Out of 10 crystals with the Heusler structure, the search looks for one with a minimum optical phonon frequency of 153.9 cm⁻¹ ± 2.0 cm⁻¹. Each candidate is calculated in turn with PBEsol in Quantum ESPRESSO 7.5. The mean nearest-neighbour distance of each candidate is known from earlier calculations and is listed below.

| candidate | mean nearest-neighbour distance (Å) |
|---|---|
| ZrAlCu2 | 2.6711 |
| HfAlCu2 | 2.6549 |
| YInAu2 | 2.9780 |
| Li2MgTl | 2.8840 |
| TiTaNb2 | 2.8172 |
| Ti2PtMo | 2.6889 |
| TiAlCu2 | 2.5776 |
| LiIn2Rh | 2.7792 |
| InNi2Ag | 2.6277 |
| LiGa2Rh | 2.5896 |

Earlier results for crystals with the Heusler structure show that those with a larger mean nearest-neighbour distance mostly have a lower minimum optical phonon frequency. This guides the choice of the next candidate.

HfAlCu2 is taken first. Its minimum optical phonon frequency comes out as 142.2 cm⁻¹. Too low, so the search moves to a smaller mean nearest-neighbour distance. LiGa2Rh, with 2.5896 Å, gives 165.9 cm⁻¹. A linear estimate from the last two results places the target near a mean nearest-neighbour distance of 2.6227 Å. The closest remaining candidate is InNi2Ag, at 2.6277 Å, which yields 154.6 cm⁻¹. As the result falls within the tolerance, this crystal is the one the search was for.